Finding a crystal with a chosen elastic constant C12 among crystals of space group F-43m that contain palladium

The task is to find a crystal among 10 crystals of space group F-43m that contain palladium whose elastic constant C12 is 180 GPa. A deviation of 3 GPa is allowed. We calculate one candidate after another with PET-OMat-S in UPET 0.3.1.

For each candidate, the formation energy is already known from previous calculations. The table collects them.

| candidate | formation energy (eV/atom) |
|---|---|
| HfPd5 | -0.394 |
| ScPd5 | -0.416 |
| LiMgAuPd | -0.536 |
| CuAgPdSn | -0.141 |
| LiMgCdPd | -0.464 |
| Li2InPd | -0.499 |
| FeCoPd2 | 0.083 |
| TiPd5 | -0.167 |
| ZrPd5 | -0.412 |
| ScZrPd4 | -0.605 |

The choice is guided by earlier results for crystals of space group F-43m that contain palladium. In those, the formation energy and the elastic constant C12 mostly increase together. A higher formation energy therefore points to a higher elastic constant C12. First comes HfPd5. The calculated elastic constant C12 is 131 GPa. This is too low. So we pick a crystal with a higher formation energy: CuAgPdSn, with -0.141 eV/atom. It gives 108 GPa. With CuAgPdSn, the result moved in the wrong direction. The rule of thumb failed here. Other factors besides the formation energy must matter. The search goes on. We are below the target. Next is FeCoPd2, with a higher formation energy of 0.083 eV/atom. Its result is 179 GPa. This is the crystal we were looking for. The search stops here.